Identification of a crystal with the required transverse speed of sound among crystals that contain lanthanum

The search covers 13 crystals that contain lanthanum, with a target transverse speed of sound of 4.474 km/s and a tolerance of 0.080 km/s. Calculations are made with MACE-MPA-0+D3(BJ) in MACE, one candidate at a time. For each candidate, the known mean atomic mass is given in the following table.

| candidate | mean atomic mass (u) |
|---|---|
| LaYScAlO6 (R3) | 39.57 |
| NaLaTi2O6 (P4/mmm) | 35.36 |
| LaAlO3 (R-3c) | 42.78 |
| LaTaSn2O6 (C2/m) | 65.33 |
| La2ZnSiO6 (P4/mmm) | 46.73 |
| LaTaSi2O8 (I-4m2) | 42.00 |
| LaIn2AsO6 (P-3m1) | 53.95 |
| La2TaNbO8 (P2) | 56.64 |
| La4C4SO3 (Cm) | 56.98 |
| BaLaGaO4 (I4mm) | 58.57 |
| LaLu5ScAlO12 (Cm) | 63.88 |
| LaYS3 (P3m1) | 64.80 |
| LaGaO3 (cubic perovskite) | 51.33 |

For crystals that contain lanthanum, earlier calculations indicate that the transverse speed of sound is mostly lower where the mean atomic mass is higher. Candidates are selected with this in mind.

The first candidate is La2TaNbO8, with a transverse speed of sound of 2.913 km/s.

Too low. A lower mean atomic mass is chosen next, that of LaYScAlO6 (39.57 u), which yields 3.998 km/s.

This is too low, so a crystal with a lower mean atomic mass is taken next: NaLaTi2O6, with 35.36 u. It gives 4.432 km/s.

This matches 4.474 km/s within the tolerance, so the search is concluded with this crystal.